Task: find the pressure that brings the density of Pt (fcc) to 21.6 g/cm³ (tolerance 0.1 g/cm³). Method: r2SCAN, program: the unnamed code. Admissible settings: 0, 5, 10 and 20 GPa. No intermediate values can be computed.

First run: 10 GPa, result 21.9 g/cm³. The current result is too high. It is known that pressure raises the density. The search therefore moves to 5 GPa, which yields 21.6 g/cm³. The tolerance is met, so no further run is needed.